## Which of the crystals that contain gold has the wanted Debye temperature

We look for a Debye temperature of 262 K, within 5 K, among 12 crystals that contain gold. The candidates are calculated one after the other with MACE-MPA-0, run in MACE. For every candidate, the volume per atom is already known from earlier calculations. Here they are.

```
candidate      structure  volume per atom (Å³)
Al2AgAu               Pm                  17.4
NiAuSn            I4/mmm                  17.8
BaAu2SnO4          P-3m1                  19.6
Co2AuSn           P4/mmm                  14.7
AuO2            I4_1/amd                  14.5
ZnAlAu      half-Heusler                  18.7
InAu2             I4/mmm                  20.0
LaInAu             P-62m                  26.0
GaAuTe2              R3m                  32.0
ScFeAu2O4          P-3m1                  13.6
CuAgAu4Sn6          P3m1                  23.2
InNiAuSn            P3m1                  20.4
```

Earlier results for crystals that contain gold show that those with a larger volume per atom mostly have a lower Debye temperature. We use this to guide the choice.

We start the search with GaAuTe2 and obtain 129 K. That is too low, so next we pick a crystal with a smaller volume per atom: BaAu2SnO4, at 19.6 Å³. It gives 185 K. Too low. To bring the value up, we move to a smaller volume per atom. The next candidate is ScFeAu2O4 with 13.6 Å³, and it gives 310 K. The last two results define a straight line. It reaches the target at a volume per atom of roughly 15.9 Å³, so we take Co2AuSn, with 14.7 Å³. The result is 262 K. We are now within the tolerance, so this is the crystal the search was meant to find.